This memo describes a search among 8 crystals that contain cadmium for one with an effective hole mass of 0.175 mₑ, within 0.010 mₑ. Candidates are calculated one by one with PBEsol in VASP 6.6.1.

The table below lists the minimum direct gap of each candidate, as known from earlier calculations.

```
candidate,minimum direct gap (eV)
CdSe2 (Pa-3),0.747
Cd6TeS5 (P31m),0.878
Na2Cd3S4 (P-43m),1.347
ZnCdC2O6 (R-3),4.036
Cd2Pb2TeS3 (R3m),0.702
Cd4HgTe5 (Imm2),0.322
CdPb3Te2Se2 (R3m),0.552
MgZnCd2Te4 (P222_1),1.146
```

Earlier results for crystals that contain cadmium show that those with a larger minimum direct gap mostly have a larger effective hole mass. This guides the choice of the next candidate.

Starting with CdSe2, the calculation yields an effective hole mass of 0.372 mₑ.

Since the result exceeds the target, the next candidate should have a smaller minimum direct gap. This is CdPb3Te2Se2 (0.552 eV), which gives 0.274 mₑ.

To lower the result, the next crystal has a smaller minimum direct gap: Cd4HgTe5, at 0.322 eV. Its calculation gives 0.081 mₑ.

After three runs, no untried candidate lies within the expected range of minimum direct gap, which runs from 0.322 eV to 0.552 eV. The nearest value recorded was 0.081 mₑ, for Cd4HgTe5. The search therefore ends here without a result.